From a pool of 11 crystals of two elements, one candidate at a time is calculated with PBE in VASP 6.6.1, with the goal of finding a basal-plane product of resistivity and mean free path of 5.437 ×10⁻¹⁶ Ω m² to within 0.500 ×10⁻¹⁶ Ω m².

The table below gives the volume per atom of each candidate, taken from previous calculations.

| candidate | structure | volume per atom (Å³) |
|---|---|---|
| NbP | WC type | 16.0 |
| Co2Pd | I4/mmm | 12.5 |
| AgSn2 | R-3m | 24.4 |
| NbMo2 | I4/mmm | 16.5 |
| CoMo | R-3m | 13.3 |
| Li3Ga2 | R-3m | 15.2 |
| ZrHf | P-6m2 | 22.9 |
| LiMg | P4/mmm | 20.2 |
| ZrHf | P-3m1 | 22.9 |
| CaLa | P4/mmm | 39.3 |
| MnCo3 | P-6m2 | 10.7 |

The choice of candidates is guided by the observation, from earlier results for crystals of two elements, that a larger volume per atom tends to coincide with a larger basal-plane product of resistivity and mean free path.

The first candidate, LiMg, gives a basal-plane product of resistivity and mean free path of 9.732 ×10⁻¹⁶ Ω m².

The result is above the target, so NbMo2, with a smaller volume per atom of 16.5 Å³, is calculated next and gives 7.902 ×10⁻¹⁶ Ω m².

From a linear estimate through the last two points, the target should lie at a volume per atom of approximately 11.5 Å³. We therefore calculate MnCo3 (10.7 Å³), the nearest remaining candidate, obtaining 4.877 ×10⁻¹⁶ Ω m².

A straight line through the last two results places the target at a volume per atom of about 11.8 Å³. Of the remaining candidates, Co2Pd (12.5 Å³) comes closest and gives 6.053 ×10⁻¹⁶ Ω m².

The search concludes without identifying a suitable crystal. The data gathered so far, together with the search criterion, place the required volume per atom in the range 10.7 Å³ to 12.5 Å³, yet no candidate still awaiting calculation lies in this range. The nearest value, 4.877 ×10⁻¹⁶ Ω m², belongs to MnCo3.